### Matching a required elastic constant C11 within crystals of three elements

The target is an elastic constant C11 of 122.33 GPa, with a tolerance of 10.00 GPa, among 12 crystals of three elements. Each candidate is calculated separately with PET-OMat-S in UPET. For each candidate, the mean nearest-neighbour distance from earlier calculations is as follows.

```
candidate  structure  mean nearest-neighbour distance (Å)
ThBiTe        P4/nmm                               3.2610
Li4MoO4         I4/m                               1.9308
V3Al2N        P4_132                               2.1974
K3TeF          Pm-3m                               2.8857
Cd6SnSe7      I4/mmm                               2.8508
Ta2SiN        P4/mmm                               2.4020
ScAuP          P-62m                               2.5728
Ge2Pb5C3         R3m                               2.4932
Ni7CuC2       P4/mmm                               2.0133
Sc7InN8         R-3m                               2.2629
In2CuAg        P-6m2                               2.8445
Rb3Ag3As2       R-3m                               2.9723
```

The choice follows a trend seen in earlier results for crystals of three elements: those with a larger mean nearest-neighbour distance mostly have a lower elastic constant C11. First up is Ni7CuC2. Its elastic constant C11 comes out at 296.40 GPa. The last result lies above the target. Going to a larger mean nearest-neighbour distance, the choice is ScAuP with 2.5728 Å, giving 125.18 GPa. That result is within the tolerance of the target, so this is the crystal the search was after.